For GaBP2 (P3m1), which biaxial strain in the (11-20) plane gives an in-plane stress of 2.35 GPa within 0.40 GPa? Calculations with LDA in SIESTA decide. Only the settings -1.6, -0.8, +0.8 and +1.6 % are available for calculation.

Run 1 (−1.6 %): −4.33 GPa.

The value is too low. Given that more stretching needs more tensile stress, the appropriate next setting is −0.8 %. The run with −0.8 % gives −2.11 GPa.

A straight line through the last two runs reaches the target at about +0.81 %. The nearest available setting is +0.8 %, which gives 2.24 GPa.

That meets the target: +0.8 %, with 2.24 GPa, after three runs.